Goal: a formation energy of -2.39 eV/atom, with a tolerance of 0.09 eV/atom. Candidates: 11 crystals that contain vanadium. Method: PBE in VASP 6.6.1, one crystal per run. Known from earlier calculations, the mean nearest-neighbour distance values of the candidates are as follows.

| candidate | structure | mean nearest-neighbour distance (Å) |
|---|---|---|
| ZrVSnC | Pmm2 | 2.2295 |
| VAl3 | I4/mmm | 2.6639 |
| TaNb2VO8 | P2/m | 1.9770 |
| Cs2VTlF6 | Fm-3m | 2.3178 |
| V2GaP | P6_3/mmc | 2.3851 |
| NbVSiGe | Pmmm | 2.5893 |
| Li2TaVO6 | P4/m | 1.9879 |
| TaV5N6 | P-6m2 | 2.0885 |
| NbVO4 | P-42_1m | 1.9831 |
| TiVCo2 | Pmm2 | 2.4997 |
| VCoPt2Si4 | Pm | 2.3995 |

Among crystals that contain vanadium, those with a larger mean nearest-neighbour distance mostly have a higher formation energy, according to earlier results. The choice follows that.

Starting with VCoPt2Si4 gives -0.51 eV/atom. Above target, so Li2TaVO6 is chosen for its smaller mean nearest-neighbour distance of 1.9879 Å. It yields -2.38 eV/atom. Done in two runs: this crystal is the one that was looked for.